Among 12 films that contain sulfur, I look for one with an ionisation energy of 5.17 eV, allowing 0.05 eV either way. Each candidate is calculated separately with PBEsol in VASP 6.6.1. The following table lists the band gap for every candidate, as known from earlier calculations.

```json
[
  {"candidate": "Al6SeC3S2(10-10)", "crystal structure": "–", "film": "10 Å, Al at the surface", "band gap (eV)": 1.541},
  {"candidate": "Mg2Zn2SeS3(11-20)", "crystal structure": "P3m1", "film": "9.8 Å", "band gap (eV)": 2.498},
  {"candidate": "CdHgS2(100)", "crystal structure": "Pna2_1", "film": "7.2 Å", "band gap (eV)": 1.125},
  {"candidate": "Be3CdSeS3(11-20)", "crystal structure": "R3m", "film": "9.0 Å", "band gap (eV)": 1.657},
  {"candidate": "NiS2(110)", "crystal structure": "Pa-3", "film": "3.9 Å", "band gap (eV)": 0.158},
  {"candidate": "Pb7Se2S5(100)", "crystal structure": "C2/m", "film": "8.2 Å", "band gap (eV)": 1.011},
  {"candidate": "Bi2SO2(101)", "crystal structure": "I4/mmm", "film": "3.6 Å", "band gap (eV)": 1.833},
  {"candidate": "Cu2S(001)", "crystal structure": "P4_32_12", "film": "5.2 Å", "band gap (eV)": 1.123},
  {"candidate": "MgCdSeS(11-20)", "crystal structure": "P3m1", "film": "6.2 Å", "band gap (eV)": 2.316},
  {"candidate": "Ge4SnTe4S(11-20)", "crystal structure": "R3m", "film": "4.2 Å", "band gap (eV)": 0.670},
  {"candidate": "Zn5Te2S3(100)", "crystal structure": "C2", "film": "17.8 Å", "band gap (eV)": 1.158},
  {"candidate": "Mg3Se2S(010)", "crystal structure": "Cmc2_1", "film": "7.2 Å", "band gap (eV)": 2.857}
]
```

Within films that contain sulfur, the earlier data show that a larger band gap usually means a higher ionisation energy. This guides which crystal I look at next.

First I calculate Mg2Zn2SeS3(11-20), which gives 5.95 eV. Too high, so the next candidate should have a smaller band gap. I pick Al6SeC3S2(10-10), with 1.541 eV, which gives 4.83 eV. A linear estimate based on the last two results points to a band gap of about 1.832 eV. With 1.833 eV, Bi2SO2(101) is the closest candidate left. It gives 5.20 eV. This candidate is the one I wanted, found after three runs.